The aim is to find, among 10 crystals of two elements, one with an effective electron mass of 0.44 mₑ, within 0.01 mₑ. Candidates are calculated one by one with PBE in VASP 6.6.1.

Below is the band gap for each candidate, as found in earlier calculations.

| candidate | structure | band gap (eV) |
|---|---|---|
| InI | CsCl type | 1.03 |
| MgSe | rock salt | 1.75 |
| RbCl | rock salt | 4.83 |
| In2O3 | Pbca | 0.86 |
| CdP2 | Pna2_1 | 1.42 |
| GeC7 | P-43m | 2.41 |
| Bi2O3 | P-3m1 | 1.14 |
| MgTe | wurtzite | 2.37 |
| CaF2 | fluorite | 7.11 |
| As2O3 | P-3m1 | 0.82 |

The choice is guided by earlier results for crystals of two elements: where the band gap is larger, the effective electron mass is mostly larger as well. First: MgTe. Result: 0.17 mₑ. That is too low, so the next candidate has a larger band gap: CaF2, at 7.11 eV. It gives 0.55 mₑ. Since the value is too high, RbCl is tried next for its smaller band gap of 4.83 eV. It gives 0.44 mₑ. A match. Search finished after three runs.